Tuning the density of Ca2Zn3O5 (Immm) through the pressure

To find where the density of Ca2Zn3O5 (Immm) equals 4.850 g/cm³ within 0.030 g/cm³, we vary the pressure and calculate each setting with PBE in VASP 6.6.1. We compute this quantity only at 0, 4, 8 and 16 GPa.

Starting at 0 GPa, we obtain a value of 4.782 g/cm³.

So far the value is too low. The known trend that pressure raises the density points toward 4 GPa, and the run there produces 4.953 g/cm³.

The search ends without a match. Setting 0 GPa gives the closest result, 4.782 g/cm³, while the target of 4.850 g/cm³ falls between the values for 0 GPa and 4 GPa. Interpolating linearly, we estimate that the target corresponds to about 1.6 GPa.